Search over biaxial strain in the (111) plane for a target density in Ni (fcc)

The target is a density of 8.917 g/cm³ ± 0.020 g/cm³ for Ni (fcc). The biaxial strain in the (111) plane is varied, and each setting is evaluated with PBE in VASP 6.6.1. Only the settings 0, +0.8, +1.6 and +2.4 % can be used for the runs.

The search was started at 0 %, where a value of 8.965 g/cm³ was obtained. Because stretching a crystal usually lowers its density, a result that is too high indicates on which side the next setting lies. +1.6 % was therefore run, giving 8.768 g/cm³. The target lies between the results at 0 % and +1.6 %, so +0.8 %, between the two, was tried next. It gave 8.865 g/cm³. Neither 0 % nor +0.8 % gives a result within the tolerance of the target, although 8.917 g/cm³ lies between the two. No further settings are available between them. The best result is 8.965 g/cm³, obtained with 0 %, and the target corresponds to about +0.38 % on a straight line between the two results.